Suppose we need the volume per atom of Y2AgGe2 (P4/mbm) to be 21.118 Å³, within 0.030 Å³. Calculations with PET-OMAD-S in UPET tell us which biaxial strain in the (100) plane achieves this. Calculations are available only at the following settings: -1, 0, +1 and +2 %.

We begin at -1 % and obtain 20.754 Å³.
With the result too low, we can rely on a simple physical fact: stretching a crystal usually gives it more volume. The setting that this suggests next is 0 %, and it gives 20.940 Å³.
A linear estimate from the last two points puts the target near +1.0 %, so we run at +1 %, the closest setting, and obtain 21.120 Å³.
This is close enough to 21.118 Å³ to end the search, which took three runs in total.